### ZnHgSe2 (P3m1): finding the pressure that gives the wanted density

For ZnHgSe2 (P3m1), which pressure gives a density of 6.878 g/cm³? A result within 0.020 g/cm³ counts. We find out with PBEsol in VASP 6.6.1. Pick from 0, 1.5, 3 and 4.5 GPa. Those are the only settings we can run.

We start at 1.5 GPa. The result is 7.050 g/cm³.

The last value was too high. Since pressure raises the density, the right move is toward 0 GPa. The result there is 6.875 g/cm³. That is within the tolerance, so the search stops here.